Tuning the density of SiC (P3m1) by pressure

Calculations with PBEsol, run in Quantum ESPRESSO, were set up to find the pressure at which the density of SiC (P3m1) reached 3.226 g/cm³, give or take 0.005 g/cm³. Only a fixed set of settings was available for the simulations: 0, 2.5, 5 and 7.5 GPa.

Starting at 7.5 GPa, the calculation returned 3.327 g/cm³.

With the current value too high, the search drew on a basic fact: pressure raises the density. Following it, the next run was made at 5 GPa and gave 3.293 g/cm³.

A straight line through the last two runs reached the target at about 0.1 GPa. The nearest available setting was 0 GPa, which gave 3.223 g/cm³.

That was close enough to 3.226 g/cm³, and the search ended after three runs.